We look for the strain along [0001] under uniaxial stress that brings the band gap of AlGaIn2O6 (P-6m2) to 3.108 eV, allowing a deviation of 0.007 eV. The runs are HSE06@PBE calculations carried out in GPAW. The crystal structures had been relaxed beforehand with a different method, PBE. Calculations are available only at 0, +1, +2 and +3 %, so the answer has to be chosen from among these settings.

At 0 %, the first run gives a value of 3.203 eV. We started at one end of the available settings, and the value there is too high. Only the settings on the opposite side can help, so the next run uses +2 % and yields 3.130 eV. Drawing a straight line through the last two results, we expect the target near +2.6 %. We therefore run at +3 %, the closest available setting, and obtain 3.095 eV. No available setting meets the tolerance. The settings +2 % and +3 % are neighbours and their results bracket 3.108 eV, but both miss it by too much. The best we can offer is +3 %, which gives 3.095 eV, while linear interpolation between the two places the target at roughly +2.6 %.